Finding the strain along [0001] under uniaxial stress that gives ScInN2 (R-3m) a chosen minimum direct gap

To find the strain along [0001] under uniaxial stress at which ScInN2 (R-3m) has a minimum direct gap of 3.43 eV within 0.01 eV, runs at several settings are calculated with GLLB-SC in GPAW. The crystal structures had been relaxed with PBE before these calculations. Calculations are available only at -0.75, 0, +0.75 and +1.5 %.

A first run at 0 % yields 3.63 eV.

As the value exceeds the target and the direction is not yet known, the next run is at +0.75 %. It gives 3.54 eV.

A straight line through the last two runs reaches the target at about +1.67 %. The nearest available setting is +1.5 %, which gives 3.43 eV.

The target is reached within the tolerance, and the search finishes here.

Each of the runs described so far appears in the table below, in the order in which it was carried out.

```json
[
  {"strain (%)": 0, "minimum direct gap (eV)": 3.63},
  {"strain (%)": 0.75, "minimum direct gap (eV)": 3.54},
  {"strain (%)": 1.5, "minimum direct gap (eV)": 3.43}
]
```